For AlIn6Sb3As4 (R3m), we look for the biaxial strain in the (0001) plane at which the strain normal to the plane equals −1.3 % to within 0.1 %. Each run uses PBEsol in SIESTA. Calculations can be done at -2, -1, +1 and +2 % only, which sets the resolution of the answer.

A first run at −1 % yields 0.6 %.

Setting +2 % is tried next and gives −1.3 %. The choice follows from the last result being too high, since a crystal that is stretched in a plane usually gets thinner across it. That meets the target of −1.3 % within the tolerance. The search ends after two runs.